### Adjustment of share of Se replaced by S toward a set lattice parameter b for Cd4TeSe3 (Pmm2)

At which share of Se replaced by S does the lattice parameter b of Cd4TeSe3 (Pmm2) come to 8.6597 Å, within 0.0100 Å? This was answered with PBEsol calculations in GPAW. Runs were possible only at 0, 33.3, 66.7 and 100 %.

The search started at 66.7 %, which gave 8.5576 Å. The value was below the target. With a single run the direction was unknown, so a second run followed at 33.3 %, giving 8.6537 Å. This was close enough to 8.6597 Å to end the search. In total it took two runs.